To find out at which strain along [1-100] under uniaxial stress the mean nearest-neighbour distance of VSnSe2S2 (P3m1) equals 2.493 Å within 0.002 Å, a series of PBE+D3(BJ) runs was made in GPAW 26.7.0. Runs exist for -4.5, -3, -1.5 and 0 % and for no other settings.

At 0 %, the first result is 2.519 Å. So far the result is too high. We know that stretching a crystal usually moves its atoms apart, so the search moves to −1.5 %. That run gives 2.506 Å.

A straight line through the last two runs reaches the target at about −3.0 %. The nearest available setting is −3 %, which gives 2.494 Å. That counts as a match for the target, and the search ends here after three runs.